The question was which of 11 crystals of space group R-3m has a mean nearest-neighbour distance of 2.4925 Å, within 0.0400 Å. The mean nearest-neighbour distance was calculated with PET-OMat-S in UPET 0.3.1, for one candidate at a time.

The candidates are listed below together with their mean atomic mass, known from before.

| candidate | mean atomic mass (u) |
|---|---|
| Fe4Ni3 | 57.07 |
| Al4CuRu | 45.42 |
| Ir3Ru4 | 140.13 |
| CoIr3W2 | 167.21 |
| Sc2BiP | 82.47 |
| MnCo | 56.94 |
| InBiTe2 | 144.75 |
| Si5PbN8 | 32.83 |
| RbBiTe2 | 137.41 |
| VCoSi4 | 37.04 |
| HfAu3 | 192.35 |

Earlier results for crystals of space group R-3m show that those with a higher mean atomic mass mostly have a larger mean nearest-neighbour distance, and this was used to guide the choice of candidates.

The first candidate taken was MnCo, and its mean nearest-neighbour distance came out as 2.4424 Å. To bring the result up, Fe4Ni3 was taken next, as its mean atomic mass of 57.07 u is higher. It gave 2.5007 Å. With this value the target of 2.4925 Å is reached within the tolerance, and this crystal was taken as the answer after two runs.